This brief records a search for the biaxial strain in the (100) plane that brings the strain normal to the plane of GaFe2Co3 (P4/mmm) to -3.121 %, to within 0.400 %, using PBEsol as implemented in VASP. Results can be obtained at -3, -1.5, +1.5 and +3 %. Intermediate or additional settings are not available.

A first calculation is made at -3 %, with the result 4.175 %. At this stage the result is too high. It is known that a crystal that is stretched in a plane usually gets thinner across it. The search therefore moves to +1.5 %, where the value is -1.746 %. A straight line through the last two runs reaches the target at about +2.5 %. The nearest available setting, +3 %, gives -3.308 %. The value is sufficiently close to the target of -3.121 %, and the search is complete after three runs.